We look for the biaxial strain in the (11-20) plane at which MgZnCdO3 (P3m1) has a strain normal to the plane of -0.83 %. A deviation of up to 0.20 % is accepted. Each run is a SevenNet-0 calculation with SevenNet. Only the settings -2, -1, +1 and +2 % are available for runs.

Starting point: -2 %. This gives 2.08 %.

The last result is too high. The relevant physics is that a crystal that is stretched in a plane usually gets thinner across it. +1 % lies on the side this suggests. Its result is -0.97 %.

The result falls within the tolerance. The search is done, with two runs in total.